Tuning the density of Ir (hcp) by biaxial strain in the (11-20) plane

The aim is to find the biaxial strain in the (11-20) plane at which Ir (hcp) has a density of 21.49 g/cm³ to within 0.05 g/cm³. Each run is a PBEsol calculation in VASP. Calculations are available only at 0, +1.2, +2.4 and +3.6 %.

Starting from 0 % gives 22.56 g/cm³. Because stretching a crystal usually lowers its density, a value that is too high points to +2.4 % as the next setting. That run gives 21.85 g/cm³. A straight line through the last two runs reaches the target at about +3.6 %. The nearest available setting is +3.6 %, which gives 21.49 g/cm³. That matches the target of 21.49 g/cm³ within the tolerance, and the search stops here.